# Picking one of the crystals of three elements by its maximum zone-centre phonon frequency without LO shift

Among 13 crystals of three elements, we want one whose maximum zone-centre phonon frequency without LO shift is 383 cm⁻¹, within 20 cm⁻¹. The maximum zone-centre phonon frequency without LO shift comes from PET-OMat-S calculations in UPET, one crystal at a time.

Earlier calculations give the volume per atom of each candidate. The table lists them.

```
candidate  structure  volume per atom (Å³)
MnCoNi6       P4/mmm                 11.07
FePdPt2         Pmmm                 14.22
Al4Cu5Ir        C2/m                 14.04
TiNbCo6       P4/mmm                 11.76
WMoGe            R3m                 16.00
Al2GaAs3        Imm2                 23.63
Nb3CrN4         Imm2                 10.45
Mg2WB6        P6/mmm                  9.27
TiMnP2         P-3m1                 14.51
NiPtGe          P3m1                 14.55
Zr2Ta3N5      I4/mmm                 11.34
Li2PdI6       I4/mmm                 36.36
Ti2CoCu         P4mm                 13.78
```

Among crystals of three elements, the maximum zone-centre phonon frequency without LO shift is mostly lower where the volume per atom is larger. This is known from earlier results. We choose candidates with it in mind.

Candidate 1 is Al2GaAs3. We get a maximum zone-centre phonon frequency without LO shift of 349 cm⁻¹. This falls short. We try WMoGe, with a smaller volume per atom of 16.00 Å³. It gives 250 cm⁻¹. For WMoGe, the value went the wrong way. The rule of thumb does not hold here. The volume per atom is not the only factor. The search goes on. Because the result is too low, we choose Zr2Ta3N5 next, whose volume per atom of 11.34 Å³ is smaller. Its value is 566 cm⁻¹. From the last two points, a straight line suggests a volume per atom near 14.04 Å³. We take Al4Cu5Ir, which has 14.04 Å³. The result is 369 cm⁻¹. This value is close enough to 383 cm⁻¹. We have found our crystal.